# Finding the share of Ti replaced by Nb that gives TiSi2 (Fddd) a chosen lattice parameter b

This part searches for a value of the share of Ti replaced by Nb that brings the lattice parameter b of TiSi2 (Fddd) to 8.1921 Å. Results within 0.0010 Å count as a match. The method is PBEsol, and the program is VASP. Runs are possible only at the following settings: 0, 8.33, 12.5 and 25 %.

The first calculation is at 8.33 %. The result is 8.1883 Å. This is too low. One result is not enough to tell which way to change the setting. I therefore tried 0 %, which gives 8.1822 Å. The last two runs define a straight line. This line reaches the target at roughly 13.5 %. The run at the nearest setting, 12.5 %, gives 8.1922 Å. The target of 8.1921 Å is met within the tolerance. The search took three runs.